The question was at which pressure the lattice parameter a of Cr2SI2O (Pmm2) would be 3.5579 Å, with a tolerance of 0.0020 Å. It was answered by runs with r2SCAN+rVV10 in VASP. The runs were restricted to the following settings: 0, 1, 2 and 3 GPa.

The search began at 2 GPa, where the calculation gave 3.5324 Å.

The result up to this point was too low. Because pressure usually shortens the lattice parameters, the setting was changed to 0 GPa. This gave 3.5583 Å. With this value inside the tolerance, the search was complete after two runs.